### Finding the biaxial strain in the (001) plane at which HfNbO4 (P-4m2) reaches a target strain normal to the plane

This part of the report searches for the biaxial strain in the (001) plane that gives HfNbO4 (P-4m2) a strain normal to the plane of −0.5 %, within 0.1 %, based on calculations with PET-MAD-S 1.6 in UPET 0.3.1. Only the settings -2, -1, +1 and +2 % were available for the runs.

At +2 %, the first calculation gives −0.9 %.

It is known that a crystal that is stretched in a plane usually gets thinner across it. As the current value was too low, this pointed towards +1 %, and that run returned −0.5 %.

As this falls within the allowed deviation from −0.5 %, the search stopped here, having taken two runs in total.